Locating a wanted bulk modulus among crystals that contain vanadium

For 10 crystals that contain vanadium I look for a bulk modulus of 251.6 GPa, allowing 3.0 GPa. The bulk modulus is calculated in UPET 0.3.1 with PET-OMAD-S, one candidate after another. I list the volume per atom of each candidate as found in earlier calculations.

| candidate | volume per atom (Å³) |
|---|---|
| TiV2B6 (R-3m) | 7.9 |
| TiVC2 (P4/mmm) | 9.3 |
| Ta2VC3 (P-3m1) | 10.2 |
| Ta3V2WC6 (P-6) | 10.9 |
| HfVSiGe (Cm) | 15.5 |
| TiVC2 (P-6m2) | 11.1 |
| ZrVWC2 (R3m) | 11.9 |
| VW3Si8 (P2/m) | 13.2 |
| HfNbV2N4 (P-6m2) | 9.6 |
| VB2 (P6/mmm) | 7.7 |

Among crystals that contain vanadium, a larger volume per atom has mostly gone with a lower bulk modulus in earlier results. I let this guide which candidate to try.

I start with VW3Si8 and obtain 205.9 GPa. The result stays under the target, so the next candidate should have a smaller volume per atom. For TiVC2 (P-6m2), with 11.1 Å³, I get 221.2 GPa. Too low. I therefore pick TiVC2 (P4/mmm), whose volume per atom is smaller at 9.3 Å³, and obtain 253.5 GPa. This crystal fits 251.6 GPa, and it ends the search after three runs.